Aim: to find which of 12 crystals of space group Imm2 has an estimated Vickers hardness of 9.1 GPa, within 0.6 GPa. The estimated Vickers hardness is calculated with PET-OMat-S in UPET, one candidate at a time.

The volume per atom of each candidate is known from earlier calculations and is listed below.

| candidate | volume per atom (Å³) |
|---|---|
| B3P2N | 9.7 |
| AlGa2P2N | 17.1 |
| AlGa4Sb5 | 30.1 |
| Al5GaIn2As8 | 25.0 |
| Ga3SbAsP | 24.8 |
| GaIn2Sb2As | 31.9 |
| In3As2P | 28.5 |
| SiGeSn2 | 28.9 |
| Si5GeC4 | 12.1 |
| Al2In3Sb3As2 | 31.1 |
| In5AsP3N | 24.6 |
| Ga5AsP3N | 19.3 |

Within crystals of space group Imm2, the volume per atom and the estimated Vickers hardness have so far tended to move in opposite directions, those with a larger volume per atom mostly having a lower estimated Vickers hardness. This informs the selection. The first candidate is Al2In3Sb3As2, and its estimated Vickers hardness comes out at 3.6 GPa. Too low. Moving to a smaller volume per atom, the search takes Al5GaIn2As8, whose volume per atom is 25.0 Å³, and obtains 5.2 GPa. On a linear estimate the target corresponds to a volume per atom of about 10.1 Å³. Among those left, B3P2N lies closest with 9.7 Å³. Its result is 27.6 GPa. A straight line through the last two results puts the target at a volume per atom of about 22.3 Å³. Of the remaining candidates, In5AsP3N (24.6 Å³) comes nearest, and it gives 4.9 GPa. Estimate (straight line through the last two results): volume per atom about 21.8 Å³. Nearest remaining: Ga5AsP3N (19.3 Å³). Result: 7.8 GPa. Linear estimate from the last two results: a volume per atom of about 16.9 Å³. The closest candidate left is AlGa2P2N, at 17.1 Å³, which gives 9.1 GPa. This crystal meets the target of 9.1 GPa, which concludes the search after six runs.